## Matching a wanted Debye temperature among crystals of three elements

Which of 12 crystals of three elements has a Debye temperature of 496.56 K, within 20.00 K? To answer this, the candidates are calculated one at a time with PET-OMat-S+D3(BJ) in UPET.

The mean atomic mass is already known for all candidates. It is given in the table below.

| candidate | structure | mean atomic mass (u) |
|---|---|---|
| LaLuO3 | P-6m2 | 72.38 |
| GaInSb2 | Pmc2_1 | 107.02 |
| TaNbN2 | C2 | 75.47 |
| ScHO2 | Pa-3 | 19.49 |
| Cd2TeS | P-4m2 | 96.12 |
| Al4AsP3 | R3m | 34.47 |
| Zn4TeSe3 | P-43m | 78.25 |
| Ga2InSb3 | C222 | 103.26 |
| Ga2InP3 | P3m1 | 57.86 |
| Ge3Sn3N8 | Imm2 | 49.01 |
| Ga3In2P5 | R3m | 59.37 |
| Li2TiF6 | P4_2/mnm | 19.53 |

Among crystals of three elements, the mean atomic mass and the Debye temperature mostly move in opposite directions. So a higher mean atomic mass points to a lower Debye temperature. This guides the next choice. GaInSb2 is the first candidate. Its Debye temperature is 208.25 K. The value is too low. So the search moves to a lower mean atomic mass. The next candidate is Ga3In2P5 (59.37 u), which gives 347.15 K. The result is too low. The next candidate is Al4AsP3, with a lower mean atomic mass of 34.47 u. It gives 485.82 K. This crystal fits. Three runs were made in all.